This search looks through 9 crystals of space group Cm for a minimum direct gap of 1.559 eV, within 0.060 eV. I ran PBE calculations in Quantum ESPRESSO for one candidate after another.

The volume per atom of each candidate is known from earlier calculations and is listed below.

| candidate | volume per atom (Å³) |
|---|---|
| Y2GaBN4 | 16.41 |
| Hg4B3SbO10 | 15.45 |
| HfSiGeN4 | 11.39 |
| Si2GeC5 | 9.62 |
| MgZnCd2Te4 | 34.14 |
| MgZn5O6 | 12.30 |
| Zn3Te2S | 26.16 |
| KAgN2O4 | 19.07 |
| ZrHfPb2O6 | 14.85 |

Among crystals of space group Cm, earlier results indicate that a larger volume per atom usually comes with a smaller minimum direct gap. This tells me which candidate to try.

I began with MgZn5O6, whose minimum direct gap I calculated as 1.106 eV. Since the value falls short of the target, I took Si2GeC5, whose volume per atom is smaller at 9.62 Å³. The result was 1.741 eV. A straight line through the last two results puts the target at a volume per atom of about 10.39 Å³. Of the remaining candidates, HfSiGeN4 comes nearest (11.39 Å³), and it gave 1.599 eV. With this result inside the tolerance, I have found the crystal, after three runs.